At what thickness of a film with (001) faces does the minimum direct gap of KF (rock salt) come to 5.367 eV, within 0.004 eV? To answer this, we carried out WC calculations with GPAW. We did not relax the structures again. They had already been relaxed with PBEsol. The setting can take only the values 5.3, 10.6, 16 and 21.3 Å, and no other values were available for the calculations.

At 21.3 Å, the first calculation yields 5.379 eV. Because the first run was made at an extreme setting and its value came out too high, the search can move in one direction only. With 10.6 Å, the result is 5.352 eV. With the target between the values at 10.6 Å and 21.3 Å, the next setting is 16 Å, between the two, giving 5.369 eV. The result falls within the tolerance, which completes the search after three runs.

Each run mentioned in the text appears in the table below, arranged in the order of calculation.

```
thickness (Å)	minimum direct gap (eV)
21.3	5.379
10.6	5.352
16	5.369
```